One at a time, candidates from 13 crystals that contain magnesium are calculated with PBEsol in Quantum ESPRESSO 7.5, until one shows a formation energy of -0.492 eV/atom within 0.090 eV/atom. The following values of mean nearest-neighbour distance come from earlier calculations on the candidates.

| candidate | structure | mean nearest-neighbour distance (Å) |
|---|---|---|
| MgGaAu2 | P6_3/mmc | 2.698 |
| Li4Mg | C2/m | 2.872 |
| MgHg4Te4Se | R3m | 2.763 |
| NaMgSb | P4/nmm | 2.976 |
| Mg4CdO5 | Immm | 2.104 |
| Mg3Sb2 | Pn-3m | 2.857 |
| SrMgZrVO6 | F-43m | 2.082 |
| Mg2Zn3CdO6 | Cm | 1.979 |
| MgHg4Te5 | I-4m2 | 2.814 |
| MgCdTeSe | Pmm2 | 2.655 |
| BaYMg4 | P-6m2 | 3.226 |
| MgPbSe2 | R-3m | 2.836 |
| Mg2Cu2SeS3 | P3m1 | 2.310 |

The choice is guided by a trend seen in earlier results for crystals that contain magnesium: those with a larger mean nearest-neighbour distance mostly show a higher formation energy.

1. For the first candidate, MgCdTeSe, the result is -0.722 eV/atom.
2. To bring the value up, a crystal with a larger mean nearest-neighbour distance is chosen: MgHg4Te4Se, at 2.763 Å. It gives -0.262 eV/atom.
3. A linear estimate places the target at a mean nearest-neighbour distance of about 2.709 Å. The nearest candidate still available is MgGaAu2, with 2.698 Å, and its result is -0.449 eV/atom.

This crystal is the one that was looked for, so the search ends after three runs.